### Locating a required shear modulus among crystals that contain niobium

Target: a shear modulus of 51 GPa ± 4 GPa. Candidates: 15 crystals that contain niobium. Method: MACE-MPA-0, MACE 0.3.16, one candidate per run.

The candidates and their volume per atom, as obtained in earlier calculations, are set out below.

```
candidate,structure,volume per atom (Å³)
NbNiSi,P4_2/mmc,15.343
TiNbN2,C2/m,10.200
Nb2CuSi2,Immm,14.319
TaNb3V2C3,Cm,13.083
TaNbN2,Pc,10.939
HfNbGe2O8,I-4m2,11.699
Sc2TaNbO8,P2,12.020
BaNbPO2,P4/mmm,17.627
NbGe2,Pnma,17.214
La3Y3TaNbS14,P1,23.869
TaNbMnCr3,R3m,13.717
Nb3Co8Mo,P-4m2,12.597
HfNbNi6,P-6m2,12.671
HfTi2NbN4,Pmm2,10.502
TiTaNbCo9,P4mm,12.020
```

Within crystals that contain niobium, the volume per atom and the shear modulus have so far tended to move in opposite directions, those with a larger volume per atom mostly having a lower shear modulus. This informs the selection.

The first candidate is HfNbNi6, and its shear modulus comes out at 88 GPa. Since the value lies above the target, NbGe2 is chosen for its larger volume per atom of 17.214 Å³. Its result is 96 GPa. For NbGe2 the value moved in the wrong direction. The volume per atom is thus not the only factor, and further candidates are calculated. Since the value lies above the target, La3Y3TaNbS14 is chosen for its larger volume per atom of 23.869 Å³. Its result is 23 GPa. The result falls short of the target. The next candidate therefore has a smaller volume per atom: BaNbPO2 (17.627 Å³), which gives 50 GPa. The crystal sought has thus been found, and the search is complete.